To find which of 8 crystals of space group P4_2/mnm reaches a longitudinal speed of sound of 11.97 km/s to within 0.10 km/s, candidates were calculated in turn using r2SCAN as implemented in the unnamed plane-wave code. For each candidate, the volume per atom had already been calculated. These values are as follows.

```
candidate	volume per atom (Å³)
ZnO	12.34
SnO2	12.09
SiO2	7.79
In2MoO6	12.30
Al2MoO6	9.59
GeO2	9.31
Ga2MoO6	10.32
TiO2	10.40
```

For crystals of space group P4_2/mnm, earlier calculations indicate that the longitudinal speed of sound is mostly lower where the volume per atom is larger. The search made use of this.

A calculation for GeO2, the first candidate, yields 8.50 km/s.

The result lies below the target, and the search moves to a smaller volume per atom. For SiO2 (7.79 Å³) the calculation yields 11.98 km/s.

This crystal is therefore the one that was sought, and the search ended there.